The search covers 11 crystals of space group R-3m, looking for a net spin moment per atom of 1.364 μB within 0.050 μB. I calculated the net spin moment per atom for one candidate at a time, with r2SCAN in VASP 6.6.1. The structures were not relaxed with the same method. That step had been done with PBE beforehand. Previous calculations provide the density of states near the Fermi level of all candidates, as follows:

```json
[
  {"candidate": "Au4Ru", "DOS within 0.2 eV of the Fermi level (states/eV per atom)": 0.5},
  {"candidate": "Fe5Ni3Pt2", "DOS within 0.2 eV of the Fermi level (states/eV per atom)": 1.1},
  {"candidate": "VCoN2", "DOS within 0.2 eV of the Fermi level (states/eV per atom)": 0.3},
  {"candidate": "NaTiS2", "DOS within 0.2 eV of the Fermi level (states/eV per atom)": 0.3},
  {"candidate": "GaFe3Bi", "DOS within 0.2 eV of the Fermi level (states/eV per atom)": 0.5},
  {"candidate": "CrNi3", "DOS within 0.2 eV of the Fermi level (states/eV per atom)": 1.3},
  {"candidate": "Co3Cu", "DOS within 0.2 eV of the Fermi level (states/eV per atom)": 0.7},
  {"candidate": "PrY", "DOS within 0.2 eV of the Fermi level (states/eV per atom)": 3.1},
  {"candidate": "Zr2FeCo3", "DOS within 0.2 eV of the Fermi level (states/eV per atom)": 0.9},
  {"candidate": "Co3Pd", "DOS within 0.2 eV of the Fermi level (states/eV per atom)": 0.9},
  {"candidate": "Al3Co", "DOS within 0.2 eV of the Fermi level (states/eV per atom)": 0.4}
]
```

For crystals of space group R-3m, earlier results suggest a trend: the density of states near the Fermi level and the net spin moment per atom tend to rise together, so those with a higher density of states near the Fermi level mostly have a larger net spin moment per atom. This guides which one to pick.

1. The search begins with NaTiS2. Its net spin moment per atom is 0.248 μB.
2. That is too low, so the next candidate should have a higher density of states near the Fermi level: CrNi3, with a density of states near the Fermi level of 1.3 states/eV per atom. It gives 0.431 μB.
3. This is less than the target, which points toward a higher density of states near the Fermi level. PrY, with 3.1 states/eV per atom, gives 1.381 μB.

That is close enough to 1.364 μB, so the search stops with this crystal.